Among 8 crystals that contain cadmium, we are looking for one whose maximum atomic spin moment is 1.7 μB, to within 0.2 μB. Each candidate is calculated in turn with PBE+U in VASP.

Here are the values of volume per atom for the candidates, known from earlier calculations.

| candidate | volume per atom (Å³) |
|---|---|
| Eu2CdB2O6 (C2/m) | 12.9 |
| GdCd4Pd (Cmcm) | 23.2 |
| Na2CdFeF7 (Imma) | 14.8 |
| Cd4Ni2O7 (Cmce) | 12.4 |
| BaCdFe4O8 (Imm2) | 14.5 |
| SrEu2Cd8Sn3 (Pnnm) | 27.3 |
| K2MnCdF6 (P4/mmm) | 16.7 |
| LiMnCdF6 (C2/c) | 12.8 |

For crystals that contain cadmium, earlier results point to a simple trend: the volume per atom and the maximum atomic spin moment tend to rise together, so a larger volume per atom mostly means a larger maximum atomic spin moment. That trend guides our choice.

Our first calculation is for SrEu2Cd8Sn3, with a result of 6.8 μB. We are too high, which points to a crystal with a smaller volume per atom. With 14.5 Å³, BaCdFe4O8 fits, and it gives 4.1 μB. That is too high, so next we take a crystal with a smaller volume per atom: Cd4Ni2O7, whose volume per atom is 12.4 Å³. It gives 1.4 μB. A straight line through the last two results puts the target at a volume per atom of about 12.6 Å³. Of the candidates left, LiMnCdF6 comes nearest (12.8 Å³), and it gives 3.8 μB. After four runs, we have to stop here. The results and the search rule point to a volume per atom somewhere from 12.4 Å³ to 12.8 Å³, and no candidate we have not yet tried lies in that window. The nearest we came was Cd4Ni2O7's value of 1.4 μB.